Finding the pressure that gives MgZnF4 (I4_1/amd) a target volume per atom

Problem: find the pressure for which the volume per atom of MgZnF4 (I4_1/amd) is 10.301 Å³, within 0.040 Å³. Method: calculations with PBE, carried out in GPAW. Only the settings 0, 2.5, 5 and 7.5 GPa are available for the runs, so the answer has to be one of these.

The first run, at 0 GPa, gives 10.643 Å³.
The value so far is too high. Since pressure lowers the volume per atom, the next setting to try is 5 GPa, which gives 10.218 Å³.
The results at 0 GPa and 5 GPa enclose the target. A run at 2.5 GPa, in between, gives 10.421 Å³.
No setting meets the target. The target of 10.301 Å³ falls between the results for 2.5 GPa and 5 GPa, two neighbouring settings, yet both miss it by more than the tolerance. The nearest result comes from 5 GPa, at 10.218 Å³, and a straight line between the two gives roughly 4.0 GPa.